The question now is at which pressure the lattice parameter c of HfPbSO2 (P4/mmm) reaches 4.97 Å, to within 0.01 Å. I answer it with rev-vdW-DF2 calculations in CP2K. Runs are possible at 0, 5, 10 and 15 GPa, and at no other settings.

The first run, at 0 GPa, gives 5.15 Å.

The value so far is too high. Since pressure usually shortens the lattice parameters, I move to 10 GPa, which gives 4.97 Å.

That meets the target 4.97 Å within the tolerance, and I stop.